The task is to find which of 12 crystals of three elements has an elastic constant C11 of 99 GPa, within 5 GPa. The elastic constant C11 is calculated for one candidate at a time with PBE in CP2K. Values of mean nearest-neighbour distance for each candidate, from earlier calculations, are listed below.

| candidate | mean nearest-neighbour distance (Å) |
|---|---|
| HgPbS2 (R-3m) | 2.8626 |
| Rb2WCl6 (Fm-3m) | 2.6577 |
| CaHfS3 (R32) | 2.5974 |
| Cd3Te2Se (P3m1) | 2.7800 |
| CsNaCl2 (R-3m) | 3.1141 |
| Ge4Se3S (P4/mmm) | 2.7756 |
| Sc3AlC (Pm-3m) | 2.4404 |
| NaSnSb (P4/nmm) | 3.1153 |
| LiSbS2 (P-3m1) | 2.7546 |
| KLuF4 (R-3m) | 2.2932 |
| Al3AsP2 (I-4m2) | 2.4081 |
| LaIn2Sn (P4/mmm) | 3.3424 |

In earlier results for crystals of three elements, mean nearest-neighbour distance and elastic constant C11 mostly change in opposite directions. Candidates are chosen accordingly. First run: NaSnSb, with an elastic constant C11 of 34 GPa. Too low. Moving to a smaller mean nearest-neighbour distance, the next run is LiSbS2 (mean nearest-neighbour distance 2.7546 Å), with a result of 93 GPa. Since the value is below the target, Rb2WCl6 is chosen next for its smaller mean nearest-neighbour distance of 2.6577 Å. It yields 17 GPa. Rb2WCl6 moved the result away from the target. The mean nearest-neighbour distance is evidently an incomplete guide, and the search continues. Since the value is below the target, KLuF4 is chosen next for its smaller mean nearest-neighbour distance of 2.2932 Å. It yields 101 GPa. This crystal is the one sought, and the search ends.